## Screening crystals with the cubic perovskite structure that contain chlorine by effective electron mass

The task is to find, among 8 crystals with the cubic perovskite structure that contain chlorine, a crystal with an effective electron mass of 0.165 mₑ, to within 0.001 mₑ. Each candidate is calculated separately with r2SCAN in GPAW 26.7.0. For every candidate, the minimum direct gap is already known from earlier calculations. Here they are.

```
candidate	minimum direct gap (eV)
CsPbCl3	2.40
RbPbCl3	2.38
CsCdCl3	3.01
CsGeCl3	0.94
CsSrCl3	5.95
KPbCl3	2.38
LiCdCl3	3.49
CsZnCl3	2.31
```

For crystals with the cubic perovskite structure that contain chlorine, earlier results suggest a pattern. Where the minimum direct gap is larger, the effective electron mass is mostly larger as well. We let this guide the search.

Our first calculation is for CsSrCl3. The effective electron mass is 0.422 mₑ.

Too high. To bring the value down, we move to a smaller minimum direct gap. The next candidate is CsGeCl3 with 0.94 eV, and it gives 0.165 mₑ.

That value is near enough to the target, and we stop here with this crystal.